Among 16 crystals that contain copper, the aim was a mean nearest-neighbour distance of 2.418 Å to within 0.030 Å. Each candidate was calculated in turn with PBE in VASP.

The known mean atomic mass of all candidates is given below.

| candidate | mean atomic mass (u) |
|---|---|
| CuO (zinc blende) | 39.77 |
| AlCo2Cu (P-6m2) | 52.10 |
| Ba2CuWO6 (I4/m) | 61.80 |
| Ni3Cu2Sn2 (Cm) | 77.23 |
| Ti4CoNiCu2 (P4mm) | 54.52 |
| AlGa2In3Cu6O12 (P-31m) | 45.17 |
| LiCuBrCl (R3m) | 46.46 |
| LaGdCuO4 (I4mm) | 60.53 |
| CuGeO2 (P4/nmm) | 42.04 |
| Cu6Te2SeS3 (P3m1) | 67.64 |
| La2CuAgGe4 (P-4m2) | 92.47 |
| In3CuAg2Au9 (P3m1) | 159.77 |
| CuSbS2 (C2/m) | 62.36 |
| AlCoCu2 (P4/mmm) | 53.25 |
| ZnCu2 (I4/mmm) | 64.16 |
| CoNiCu2 (P2/c) | 61.18 |

For crystals that contain copper, a higher mean atomic mass had mostly come with a larger mean nearest-neighbour distance in earlier results, so the search followed that trend. The mean nearest-neighbour distance of CoNiCu2, the first candidate, was 2.469 Å. Too high: the next choice was Ti4CoNiCu2, whose mean atomic mass was lower at 54.52 u. The result was 2.556 Å. The step to Ti4CoNiCu2 led away from the target, against expectation, so the mean atomic mass did not tell the whole story. The search continued. To bring the value down, we picked CuO, with a lower mean atomic mass of 39.77 u, and obtained 1.962 Å. A linear estimate from the last two results gave a mean atomic mass of about 51.09 u. The closest remaining candidate was AlCo2Cu (52.10 u), which gave 2.493 Å. Since the result was too high, we chose AlGa2In3Cu6O12, with a lower mean atomic mass of 45.17 u. It gave 1.925 Å. To bring the value up, we picked LiCuBrCl, with a higher mean atomic mass of 46.46 u, and obtained 2.392 Å. This was the crystal being looked for, and the search ended there.